### Target minimum direct gap for SnSe2 (CdI2 type): scan of strain along [0001] under uniaxial stress

At which strain along [0001] under uniaxial stress does the minimum direct gap of SnSe2 (CdI2 type) reach 0.78 eV within 0.01 eV? Determined by calculations with PBE+D3(BJ) in GPAW 26.7.0. Only the settings -2.25, -1.5, -0.75 and 0 % are available for runs.

First run at 0 % gives 0.84 eV. The first run used the extreme setting, and its value was too high, so only settings on one side remain. Next is -1.5 %, giving 0.71 eV. A straight line through the last two runs reaches the target at about -0.69 %. The nearest available setting, -0.75 %, gives 0.78 eV. The search is complete after three runs, as this result lies within tolerance.